Crystals of space group Cmmm that contain silicon and their mean nearest-neighbour distances: finding the one we needed

Among 9 crystals of space group Cmmm that contain silicon, we looked for a crystal whose mean nearest-neighbour distance came to 2.7095 Å, to within 0.0400 Å, running rSCAN in VASP for one candidate at a time. This was the mean atomic mass we already knew for each candidate:

| candidate | mean atomic mass (u) |
|---|---|
| ZrTi2Si2Ge | 52.6 |
| SiGeO4 | 27.5 |
| HfSi3O8 | 32.6 |
| Ti2SiGe | 49.1 |
| ZrSi | 59.7 |
| Si3GeO8 | 23.7 |
| HfSi | 103.3 |
| TiSi | 38.0 |
| W2SiGe | 117.1 |

Earlier results for crystals of space group Cmmm that contain silicon showed that those with a higher mean atomic mass mostly had a larger mean nearest-neighbour distance. We used that to guide the choice.

1. Our first calculation was for Ti2SiGe and gave a mean nearest-neighbour distance of 2.5986 Å.
2. That was too low, so the next crystal had a higher mean atomic mass. It was ZrSi, with 59.7 u, and it gave 2.7245 Å.

That matched 2.7095 Å, which made this the crystal we had been after.